Search among manganese-doped crystals that contain oxygen for a set gap between filled and empty levels

Using the unnamed code with HSE06, candidates among 8 manganese-doped crystals that contain oxygen are calculated one by one until one has a gap between filled and empty levels of 3.4 eV, within 0.1 eV.

The table below gives the change in volume per atom of the candidates as found in earlier calculations.

| candidate | crystal structure | defect | change in volume (%) |
|---|---|---|---|
| GeO2 | P3_121 | Mn-doped, cell of 27 atoms | 0.782 |
| In2Si2O7 | C2/m | Mn-doped, cell of 33 atoms | −1.748 |
| ZrO2 | P2_1/c | Mn-doped, cell of 24 atoms | −2.288 |
| InGaZnO4 | R3m | Mn-doped, cell of 28 atoms | 0.851 |
| Si2N2O | Cmc2_1 | Mn-doped, cell of 40 atoms | 0.809 |
| ZnO | zinc blende | Mn-doped, cell of 54 atoms | 0.433 |
| ScVO4 | I4_1/a | Mn-doped, cell of 24 atoms | −0.347 |
| SnO2 | Pa-3 | Mn-doped, cell of 48 atoms | −1.475 |

Earlier results for manganese-doped crystals that contain oxygen show that those with a larger change in volume per atom mostly have a smaller gap between filled and empty levels. This guides the choice.

The first calculation, for Mn-doped SnO2, gives 2.9 eV.

To bring the value up, Mn-doped ZrO2 is chosen (change in volume per atom −2.288 %, smaller). Result: 3.3 eV.

This crystal fits the target, and the search ends after two runs.